### Which biaxial strain in the (001) plane brings BaCaLuAsO6 (P4_2/mmc) to the set volume per atom

This search looks for the biaxial strain in the (001) plane that brings the volume per atom of BaCaLuAsO6 (P4_2/mmc) to 13.291 Å³, within 0.030 Å³, using PBE in VASP. Runs are possible only at -1, 0, +1 and +2 %.

First run at 0 % gives 13.120 Å³. Stretching a crystal usually gives it more volume. With the current value too low, that points to +2 %, which gives 13.504 Å³.

Following a straight line through the last two runs, about +0.9 % should hit the target. At +1 %, the nearest setting available, the result is 13.309 Å³. The search ends with this run, as the result lies within the tolerance.